This search finds the biaxial strain in the (0001) plane that gives InGaZnO4 (R3m) a volume per atom of 12.05 Å³, within 0.03 Å³. Each run is a MACE-MPA-0 calculation in MACE 0.3.16. Only the settings -2, -1, 0, +1 and +2 % can be computed.

The search starts at 0 %, which gives 12.21 Å³. It is known that stretching a crystal usually gives it more volume. The value so far is too high, so the search continues with -2 %, which yields 11.94 Å³.

A straight line through the last two runs reaches the target at about -1.2 %. The nearest available setting, -1 %, gives 12.07 Å³. The value falls within the tolerance, and no further runs are needed.